# Search for the pressure that yields a target density in NiCl2 (R-3m)

This search addresses the pressure at which NiCl2 (R-3m) attains a density of 4.12 g/cm³ (tolerance 0.02 g/cm³), using UPET at the PET-OMat-S+D3(BJ) level. No settings other than 0, 1.5, 3 and 4.5 GPa were available for the calculations.

A value of 3.70 g/cm³ results from the initial calculation at 0 GPa.
1.5 GPa was tried next, because the value so far was too low and pressure raises the density. It gave 3.89 g/cm³.
A linear estimate from the last two runs places the target near 3.3 GPa, so the closest available setting, 3 GPa, is used next and yields 4.04 g/cm³.
A straight line through the last two runs reaches the target at about 3.8 GPa. The nearest available setting, 4.5 GPa, gives 4.16 g/cm³.
No setting meets the tolerance. The neighbouring settings 3 GPa and 4.5 GPa give results either side of the target of 4.12 g/cm³, but neither lies close enough. The nearer is 4.5 GPa, with 4.16 g/cm³, and a straight line between the two results reaches 4.12 g/cm³ at about 4.0 GPa.